Here, r2SCAN calculations in GPAW locate the pressure that gives TiAl2CoNi2 (Amm2) a density of 6.61 g/cm³ to within 0.02 g/cm³. Only the settings 0, 4, 8 and 12 GPa are available for this search.

A first run at 0 GPa returns 6.23 g/cm³. The value so far is too low. Since pressure raises the density, the search moves to 4 GPa, which gives 6.37 g/cm³. A straight line through the last two runs reaches the target at about 10.9 GPa. The nearest available setting is 12 GPa, and it gives 6.62 g/cm³. The value falls within the tolerance of the target, which ends the search.